The task is to find the pressure at which NaLiB2O4 (I-4) has a change in volume per atom of -3.58 %, within 0.10 %, using PET-MAD-S 1.6 in UPET 0.3.1. Calculations are available only at 1.5, 3, 4.5 and 6 GPa.

The search starts at 3 GPa, which gives -1.89 %. Too high, but a single run gives no direction. A second run at 6 GPa gives -3.63 %. This is within the tolerance, so the search ends after two runs. Interpolating between the runs gives about 5.91 GPa for exactly -3.58 %.